At which biaxial strain in the (001) plane does the mean nearest-neighbour distance of BaNi2P2 (I4/mmm) come to 2.461 Å, within 0.002 Å? This is determined by calculations with PBEsol in SIESTA. No settings other than -2, -1, 0, +1 and +2 % can be run.

Starting at -2 %, the result is 2.438 Å. Status: the value is too low. It is known that stretching a crystal usually moves its atoms apart. Setting 0 % lies on the side this indicates, and its result is 2.450 Å. The last two runs, joined by a straight line, point to roughly +1.8 %. Run at +2 %: 2.466 Å. By a linear estimate the target lies at about +1.4 %. The nearest setting, +1 %, is run next and gives 2.458 Å. The target of 2.461 Å lies between the results for +1 % and +2 %, which are neighbouring settings, but neither result falls within tolerance. The closest is +1 %, at 2.458 Å. Linear interpolation between the two reaches the target at about +1.4 %. The search ends without a matching setting.